For SiGe (P3m1), the question is what biaxial strain in the (0001) plane gives a minimum direct gap of 0.87 eV, within 0.02 eV. Runs at different settings were calculated in FLEUR with PBE. For the relaxation of the crystal structures, PBEsol was used, a different method from the one behind these values. It should be kept in mind that runs are possible only at -0.75, 0, +0.75 and +1.5 %.

The value at 0 %, the first setting tried, is 1.03 eV. This is too high, and one run alone does not show which way to go, so a second run is made at −0.75 %. It gives 1.15 eV. A linear estimate from the last two runs gives about +1.00 %. The next run is therefore made at +0.75 %, the nearest available setting, and gives 0.87 eV. The result is within the tolerance, so the search is complete after three runs.